# Tuning the mean nearest-neighbour distance of GaIn3O6 (R3) by share of In replaced by Al

This search aimed to find the share of In replaced by Al that brings the mean nearest-neighbour distance of GaIn3O6 (R3) to 1.9322 Å, within 0.0100 Å. All runs used PBE in VASP. Only the settings 0, 33.3, 66.7 and 100 % were available for the runs.

The search began at 33.3 %. The result was 1.9759 Å.

Too high. With only one point the direction was unclear, so we ran a second calculation at 0 %, which gave 2.0773 Å.

Wrong direction. We switched to the other side with a run at 66.7 %, which gave 1.9262 Å.

It lay within the tolerance, and the search stopped there.